This search asks which biaxial strain in the (001) plane gives HfTa2Nb2N5 (I4mm) a mean nearest-neighbour distance of 2.1771 Å, to within 0.0010 Å. Each step is a PBEsol calculation in VASP. We can compute the crystal only at -0.75, 0, +0.75 and +1.5 %.

We start at 0 % and obtain 2.1803 Å. So far the result is too high, and physics points the way: stretching a crystal usually moves its atoms apart. The search therefore tries -0.75 % and obtains 2.1735 Å. The search ends without a match. Settings -0.75 % and 0 % sit next to each other and their results enclose the target of 2.1771 Å, but each falls outside the tolerance. The best available is 0 %, giving 2.1803 Å. Interpolating linearly between the two puts the target at roughly -0.35 %.